# Finding a target effective hole mass among crystals of space group Pm

To find which of 8 crystals of space group Pm reaches an effective hole mass of 1.174 mₑ within 0.040 mₑ, the effective hole mass is calculated for one candidate after another with PBE+D3 in CP2K 2026.2. The crystal structures had been relaxed beforehand with PBEsol.

From earlier calculations, the band gap values are as follows.

\begin{tabular}{lr}
\hline
candidate & band gap (eV) \\
\hline
SiGe2SnO8 & 1.611 \\
Al4GaIn3As2P6 & 0.953 \\
Si3Ge3N8 & 3.485 \\
Al4Ga3InAs2P6 & 1.262 \\
Mg3Zn5Se4S4 & 1.875 \\
Mg2Zn2CdTe5 & 1.332 \\
Mg2Zn2Te3Se & 0.836 \\
Mg3Zn5Cd2Te10 & 1.251 \\
\hline
\end{tabular}

In earlier results for crystals of space group Pm, the effective hole mass is mostly larger when the band gap is larger. This is used to choose the next candidate.

Starting with Mg3Zn5Se4S4 gives an effective hole mass of 0.396 mₑ.

To bring the value up, Si3Ge3N8 is taken next, with a larger band gap of 3.485 eV. It gives 1.171 mₑ.

The target value 1.174 mₑ is met by this crystal, and the search stops.